Calculations with PET-MAD-S 1.6 in UPET are used to determine the share of Ge replaced by Pb at which the mean nearest-neighbour distance of Ge4TeSe3 (R3m) equals 2.9959 Å, within 0.0200 Å. Calculations can be carried out at the following settings only: 0, 50, 75 and 100 %.

A starting value of 2.7282 Å is obtained at 50 %. A value below the target is obtained, and a second point is needed to see the trend. At 100 %, the result is 3.0049 Å. Since this lies within the tolerance, no further run is needed.